Search over biaxial strain in the (110) plane for a specified density of InAgS2 (I-42d)

At what biaxial strain in the (110) plane does InAgS2 (I-42d) have a density of 4.845 g/cm³, within 0.007 g/cm³? This is determined by calculation, using SevenNet-l3i5 in SevenNet. For this study, calculations are possible at -3, -2, -1 and 0 % and at no other setting.

The initial run was made at 0 % and gave 4.708 g/cm³.
With the current result too low, the search moves to -2 %, because stretching a crystal usually lowers its density. The new value is 4.802 g/cm³.
The last two runs, joined by a straight line, point to about -2.9 %. The run at -3 %, the nearest available, gives 4.848 g/cm³.
That lies within tolerance, and no further runs are needed.